Target: a band gap of 2.77 eV, within 0.10 eV. Candidates: 12 crystals of space group P1. Each is calculated with PBE in SIESTA, one at a time.

Earlier calculations give the volume per atom for each candidate. These values are listed below.

| candidate | volume per atom (Å³) |
|---|---|
| AlGaIn2Se3S3 | 22.812 |
| CaMgGe4O10 | 11.540 |
| NaCa2LiSi2H2O8 | 11.527 |
| Zn4AsPH2O10 | 11.419 |
| Li2AsPSe4 | 22.574 |
| AlIn5SbAs3P2 | 28.911 |
| Zn3CdHg2S6 | 23.467 |
| Co2Ni2SiGe3 | 13.211 |
| MgSiGeSnN4 | 13.181 |
| MgSi2Ge2Sn3N8 | 13.470 |
| SiGeSnO6 | 14.680 |
| AlGaIn2SeS5 | 21.468 |

For crystals of space group P1, a larger volume per atom mostly goes with a smaller band gap. The choice of candidate follows this.

The search begins with MgSi2Ge2Sn3N8. The calculated band gap is 1.09 eV. To bring the value up, a crystal with a smaller volume per atom is chosen. This is Zn4AsPH2O10 (11.419 Å³), which gives 2.72 eV. This meets the target of 2.77 eV. The search ends here.